Target: a density of 9.759 g/cm³ ± 0.300 g/cm³. Candidates: 12 crystals of space group I4mm. Method: MACE-MPA-0, MACE, one candidate per run. The mean atomic mass of each candidate is already known and is listed below.

```
candidate,mean atomic mass (u)
Sr3HfSnO7,56
SrCdRuO4,52
Sr3HfTiO7,50
TiTaNbC3,60
Ba3NbRhO7,60
ZrHfMoN3,68
TaVS5,56
CeGaNi2As,80
BaCuSnO4,55
ZrTi3CrN5,36
YZnPt,116
TaSbS5,66
```

Within crystals of space group I4mm, the mean atomic mass and the density have so far tended to rise together, those with a higher mean atomic mass mostly having a higher density. This informs the selection. The first candidate is ZrTi3CrN5, and its density comes out at 5.870 g/cm³. This is too low, so a crystal with a higher mean atomic mass is taken next: TaSbS5, with 66 u. It gives 3.096 g/cm³. For TaSbS5 the value moved in the wrong direction. The mean atomic mass is thus not the only factor, and further candidates are calculated. Since the value lies below the target, YZnPt is chosen for its higher mean atomic mass of 116 u. Its result is 9.778 g/cm³. This is the crystal that was sought, and the search ends.